At what pressure does Ca4CI4 (I4/mmm) have a lattice parameter c of 17.9789 Å, within 0.0300 Å? SevenNet-0 runs in SevenNet are used to find out. The available settings are 0, 1.5, 3 and 4.5 GPa, and nothing in between can be run.

Run one: 0 GPa, giving 18.3198 Å. The value so far is too high. Since pressure usually shortens the lattice parameters, the next setting is 3 GPa. It gives 17.9761 Å. Here the search ends, since the result is within the tolerance.